Crystals that contain germanium screened for a target effective electron mass

Which of 9 crystals that contain germanium has an effective electron mass of 0.376 mₑ, within 0.006 mₑ? The effective electron mass is calculated for one candidate at a time, with PBE in GPAW 26.7.0. Before the present calculations, all structures were relaxed with PBEsol. The band gap of each candidate is known from earlier calculations and is listed in the following table.

| candidate | structure | band gap (eV) |
|---|---|---|
| ZrGeO4 | Cmmm | 1.430 |
| MgGeO3 | C2/m | 2.939 |
| Si3Ge3N8 | Pm | 3.352 |
| SiGe2SnO8 | Imm2 | 1.812 |
| Ge2TeS | Cm | 0.466 |
| SiGe3O8 | Immm | 2.285 |
| Zn4SiGeO8 | I-4 | 2.413 |
| SiGe2SnO8 | Cmm2 | 1.774 |
| MgCdGeSnO6 | R3 | 1.997 |

The choice is guided by earlier results for crystals that contain germanium, which show that those with a larger band gap mostly have a larger effective electron mass.

Starting with MgCdGeSnO6, the effective electron mass is found to be 0.234 mₑ. Since the value lies below the target, MgGeO3 follows, with its larger band gap of 2.939 eV. It yields 0.351 mₑ. A straight line through the last two results puts the target at a band gap of about 3.140 eV. Of the remaining candidates, Si3Ge3N8 comes nearest (3.352 eV), and it gives 0.380 mₑ. Since this is within the tolerance, this crystal is the one that was looked for.